This search runs through 14 crystals of two elements one by one. It stops at a longitudinal speed of sound of 4.085 km/s, within 0.100 km/s. All calculations use MACE-MPA-0 in MACE. Earlier calculations give the mean nearest-neighbour distance of each candidate:

| candidate | mean nearest-neighbour distance (Å) |
|---|---|
| LaIn3 (Cu3Au type) | 3.3892 |
| SnC7 (P-43m) | 1.6831 |
| PaN (rock salt) | 2.4792 |
| PtIr3 (Cu3Au type) | 2.7425 |
| Cu3Ag (Cu3Au type) | 2.6778 |
| GeSe (rock salt) | 2.8310 |
| Ti3Ru2 (I4/mmm) | 2.6482 |
| AuPt3 (Cu3Au type) | 2.8356 |
| ZrCo2 (cubic Laves) | 2.5924 |
| WP (WC type) | 2.4583 |
| SnC (wurtzite) | 2.1912 |
| LaGa3 (Cu3Au type) | 3.1605 |
| TaCu (R-3m) | 2.7756 |
| EuS (rock salt) | 2.9287 |

Earlier results for crystals of two elements show a trend. Those with a larger mean nearest-neighbour distance mostly have a lower longitudinal speed of sound. This guides the choice.

The first candidate is Ti3Ru2. Its longitudinal speed of sound comes out at 6.357 km/s.

The result exceeds the target. So the search moves to a larger mean nearest-neighbour distance, picking LaIn3 (3.3892 Å). The result is 3.496 km/s.

The linear estimate calls for a mean nearest-neighbour distance near 3.2366 Å. The closest remaining candidate is LaGa3, with 3.1605 Å. The result is 4.093 km/s.

This is the crystal sought. The search ends after three runs.